The question is which of 14 crystals of space group R-3m has a volume per atom of 27.2 Å³, within 0.7 Å³. The volume per atom is calculated for one candidate at a time with PBE in VASP 6.6.1. Values of mean atomic mass are known in advance for all candidates and are shown below.

<table>
<tr><th>candidate</th><th>mean atomic mass (u)</th></tr>
<tr><td>Ti4C</td><td>40.70</td></tr>
<tr><td>Mn2SbN3</td><td>45.61</td></tr>
<tr><td>GaIn2N</td><td>78.34</td></tr>
<tr><td>Ti2W3</td><td>129.45</td></tr>
<tr><td>VSn</td><td>84.83</td></tr>
<tr><td>Zr4Cl</td><td>80.07</td></tr>
<tr><td>Zn2CdSe3</td><td>80.01</td></tr>
<tr><td>Li3ZrN2</td><td>23.34</td></tr>
<tr><td>Zr3AlN3</td><td>48.95</td></tr>
<tr><td>Tl2Br</td><td>162.89</td></tr>
<tr><td>SiBr7</td><td>73.43</td></tr>
<tr><td>Y2P</td><td>69.60</td></tr>
<tr><td>Sn2Pb3Se5</td><td>125.39</td></tr>
<tr><td>Na2Hg2Se3</td><td>97.72</td></tr>
</table>

For crystals of space group R-3m, earlier results show that a higher mean atomic mass mostly goes with a larger volume per atom. This was used to guide the choice.

The search begins with Zr4Cl. Its volume per atom comes out as 28.6 Å³. This is too high, so a crystal with a lower mean atomic mass is taken next: SiBr7, with a mean atomic mass of 73.43 u. It gives 32.0 Å³. For SiBr7, the result went the wrong way despite its mean atomic mass. Other factors besides mean atomic mass clearly play a part, so further candidates are calculated. As the result is above the target, Zr3AlN3 was chosen next for its lower mean atomic mass (48.95 u). This gives 13.2 Å³. The linear estimate based on the last two points gives a mean atomic mass of about 67.18 u. Among the candidates not yet calculated, Y2P is closest at 69.60 u. It gives 27.5 Å³. This is therefore the crystal that was being looked for, with the target of 27.2 Å³ met within tolerance.